Among 12 crystals that contain lutetium, I looked for one with a formation energy of −1.58 eV/atom, within 0.10 eV/atom. I calculated the formation energy with LDA in GPAW, one candidate at a time. For all candidates the mean atomic mass was known beforehand, as listed here.

| candidate | mean atomic mass (u) |
|---|---|
| La3LuN4 (Pm-3m) | 81 |
| LuGaO3 (P6_3/mmc) | 59 |
| LuFe4P12 (Im-3) | 45 |
| LuPt3 (Cu3Au type) | 190 |
| LuScAl2O6 (I-42m) | 37 |
| LuAuSn (P6_3mc) | 164 |
| LuRu2Sn (Heusler) | 124 |
| LaLuScAlO6 (R3) | 48 |
| LuTaN2 (P6_3/mmc) | 96 |
| LuAlGa2S6 (R3) | 53 |
| LuIn3 (Cu3Au type) | 130 |
| LuY3Ni4Sb4 (P-43m) | 97 |

The choice of candidates follows earlier results for crystals that contain lutetium: there, those whose mean atomic mass is higher mostly have a formation energy that is higher as well.

First I calculated LuIn3 and got −0.42 eV/atom.

Since the result was too high, the next candidate needed a lower mean atomic mass. I chose La3LuN4, with 81 u, and got −1.56 eV/atom.

With this result within the tolerance, the search is over after two runs, and this is the crystal I was after.